Finding the biaxial strain in the (100) plane at which CoNiSi2 (Pmn2_1) reaches a target mean nearest-neighbour distance

Using VASP 6.6.1 with PBE, we search for the biaxial strain in the (100) plane that gives CoNiSi2 (Pmn2_1) a mean nearest-neighbour distance of 2.2725 Å, accepting any result within 0.0008 Å of this value. Only the settings -2, -1, 0, +1 and +2 % are admissible in the runs, which means that the search proceeds over these values alone.

The first run, at 0 %, gives 2.2783 Å.
As the current result is too high and stretching a crystal usually moves its atoms apart, the search continues on the side this indicates, with -1 %. That run gives 2.2740 Å.
Since the previous step was in the right direction but too short, we proceed to -2 %, where the result is 2.2720 Å.
That is close enough to the target, so the search stops at this point, having taken three runs.
An interpolation between the calculated points indicates that the value would equal 2.2725 Å at roughly -1.75 %.